Finding a target minimum optical phonon frequency among crystals of space group P3m1

The task here is to find, among 10 crystals of space group P3m1, a crystal whose minimum optical phonon frequency is 48.1 cm⁻¹ within 3.0 cm⁻¹. Each candidate is calculated in turn with GFN1-xTB in tblite. Before the search begins, the mean atomic mass is known for all candidates. The values are listed below.

| candidate | mean atomic mass (u) |
|---|---|
| Si4SnC5 | 29.11 |
| B2AsN | 27.64 |
| Si4GeC5 | 24.50 |
| AlGa2BAs4 | 59.62 |
| SnC7 | 25.35 |
| B3SbAs2N2 | 41.51 |
| GaAlP2 | 39.66 |
| Al2InAsP4 | 45.95 |
| Si4PbC5 | 37.96 |
| Ga2InBAs4 | 70.60 |

The search is guided by a trend seen in earlier results for crystals of space group P3m1, namely that those with a higher mean atomic mass mostly have a lower minimum optical phonon frequency.

1. Our first calculation is for Si4SnC5, and the result is 88.0 cm⁻¹.
2. The result lies above the target, and we therefore turn to a crystal with a higher mean atomic mass: B3SbAs2N2, whose mean atomic mass is 41.51 u. It gives 48.7 cm⁻¹.

With this value inside the tolerance, the search is complete after two runs, and this crystal is the one sought.